Search for the pressure that brings the mean nearest-neighbour distance of GaCo (CsCl type) to 2.49 Å, within 0.01 Å, using CHGNet 0.3.0 calculations in the chgnet package. Possible settings for the runs: 0, 5, 10, 15 and 20 GPa only.

The first calculation, at 10 GPa, comes out at 2.45 Å. As the value is too low and pressure usually brings the atoms closer together, the search moves to 0 GPa. This gives 2.50 Å. This is close enough to 2.49 Å, so the search ends here, after two runs. Interpolated between runs: 2.49 Å exactly at roughly 2.00 GPa.